We ask at which share of Ta replaced by Ti the Young's modulus of TaC (rock salt) reaches 494 GPa within 5 GPa, and answer this with PBEsol calculations in VASP. We compute this quantity only at 25, 50, 75 and 100 %.

A first calculation at 100 % gives 461 GPa.

Because the first run sits at an extreme setting and its value falls short of the target, every remaining candidate lies on one side. The next run uses 75 % and yields 496 GPa.

This result lies within the tolerance, and the search ends.

Interpolating between the runs places a value of exactly 494 GPa at about 76.4 %.